The pressure needed for a given mean nearest-neighbour distance of FeNiAuPt (Pmmm)

The aim is to find the pressure that brings the mean nearest-neighbour distance of FeNiAuPt (Pmmm) to 2.6608 Å, to within 0.0020 Å. Each run is a calculation with PBE in VASP 6.6.1. Calculations are available only at 0, 2, 4 and 8 GPa.

Starting at 0 GPa, the result is 2.6709 Å.

The value found up to this point is too high. Pressure usually brings the atoms closer together, so the search moves to 2 GPa, where the result is 2.6616 Å.

The target is reached within the tolerance, and the search finishes here.